Looking among crystals with the wurtzite structure for one with the wanted band gap

The task is to pick out, from 9 crystals with the wurtzite structure, a crystal whose band gap is 1.068 eV within 0.100 eV. Each candidate is calculated in turn with WC, using FLEUR MaX-R8.1. These values were computed on structures that had already been relaxed with r2SCAN.

Here are the candidates with their mean atomic masses, which are known in advance:

```
candidate,mean atomic mass (u)
AlAs,51.0
AlSb,74.4
SiC,20.0
AlN,20.5
GaSb,95.7
BeO,12.5
GaP,50.3
CdS,72.2
AlP,29.0
```

What helps here is that, for crystals with the wurtzite structure, earlier results show a higher mean atomic mass mostly going with a smaller band gap. I picked candidates on that basis. First came AlSb. Its band gap came out at 0.945 eV. Since the result is below the target, I moved to a lower mean atomic mass and took AlAs (51.0 u), which gave 1.617 eV. A straight line through the last two results puts the target at a mean atomic mass of about 70.1 u. Of the candidates left, CdS comes nearest, at 72.2 u, and it gave 1.006 eV. Since that is close enough to 1.068 eV, this crystal is the one the search was meant to find, and the search ends after three runs.